At which strain along [010] under uniaxial stress does the minimum direct gap of BaSnS2 (P2_1/c) reach 2.106 eV, within 0.020 eV? We answer this with calculations using r2SCAN+rVV10 in the unnamed plane-wave code. For this question, the runs are limited to -1, 0, +1 and +2 %. Other settings cannot be computed here.

The first run, at 0 %, gives 2.149 eV. Since the value is too high and we do not yet know which way to go, we add a run at +1 %, which gives 2.066 eV. Neither 0 % nor +1 % gets within the tolerance, even though the target of 2.106 eV lies between their results and no setting lies between them. We take +1 % as the closest, with 2.066 eV. For a rough idea, a straight line between the two results meets the target at about +0.5 %.